We search 10 crystals of three elements for one with a density of 6.4 g/cm³ (to within 0.2 g/cm³), calculating candidates one by one with MACE-MPA-0 in MACE.

We list the known mean atomic mass for each candidate here.

```
candidate,mean atomic mass (u)
BeCd3S4 (I-42m),59.3
Gd2SbO2 (I4/mmm),93.7
ZrTi3Si4 (Pmm2),43.4
Ni6Si2Ge (P-62m),53.4
KZnF3 (cubic perovskite),32.3
Hf3VN4 (Pmmm),80.3
SrZr3O6 (R32),45.7
Al5Sb3As2 (I-4m2),65.0
ZrTi3N4 (P4/mmm),36.4
Ba2PdO3 (Immm),71.5
```

In earlier results for crystals of three elements, candidates with a higher mean atomic mass were mostly those with a higher density. This informs which one we try next.

1. The first candidate is BeCd3S4, with a density of 4.4 g/cm³.
2. The result is below the target. Next is Ba2PdO3, with a higher mean atomic mass of 71.5 u, giving 6.5 g/cm³.

That matches the target of 6.4 g/cm³, so this is the crystal sought.